Ga6InAs7 (R3m): reaching a target density by varying the biaxial strain in the (11-20) plane

Target: a density of 5.333 g/cm³ for Ga6InAs7 (R3m), within 0.010 g/cm³. The biaxial strain in the (11-20) plane is varied. Runs use PET-MAD-S 1.6+D3(BJ) in UPET. Runs are available only at -1.6, -0.8, 0, +0.8 and +1.6 %.

The search starts at -1.6 %. The result is 5.521 g/cm³.
Current value: too high. It is known that stretching a crystal usually lowers its density. That points to -0.8 %, which gives 5.458 g/cm³.
The last two runs, joined by a straight line, point to about +0.79 %. The closest available setting is +0.8 %, which gives 5.335 g/cm³.
This is within the tolerance. The search ends.